This section describes a search for the share of Sb replaced by As that brings the lattice parameter a of InSb (I-4m2) to 5.8214 Å, within a tolerance of 0.0200 Å. All runs used PBE in VASP. Only the settings 0, 25, 50, 75 and 100 % are accessible in these calculations.

The search begins at 50 %, with a result of 5.7233 Å. The result is too low, but with only one point the direction of change is unknown. A second run at 100 % gives 5.4998 Å. The linear estimate based on the last two runs is about 28 %. At 25 %, the nearest setting available, the result is 5.8231 Å. With this, the target of 5.8214 Å is met within the tolerance, and the search is finished after three runs.